Finding the biaxial strain in the (100) plane that gives Mg3Mn4O7 (Immm) a chosen density

Our aim is a density of 4.938 g/cm³ for Mg3Mn4O7 (Immm), within 0.020 g/cm³, by choosing the biaxial strain in the (100) plane. We find the right setting through PBEsol calculations done with VASP. We are restricted here to a fixed set of settings, namely -3.6, -2.4, -1.2 and 0 %.

We start with 0 % and obtain 4.813 g/cm³. We know that stretching a crystal usually lowers its density. With the current value too low, this points to -2.4 % as the next setting, and the run there gives 4.965 g/cm³.

The results at -2.4 % and 0 % bracket the target. A run at -1.2 %, in between, gives 4.889 g/cm³. No available setting meets the target of 4.938 g/cm³. It lies between the results for the neighbouring settings -2.4 % and -1.2 %, yet both miss it by more than the tolerance. The best we can offer is -2.4 %, which gives 4.965 g/cm³, and a linear interpolation puts the target at roughly -2.0 %.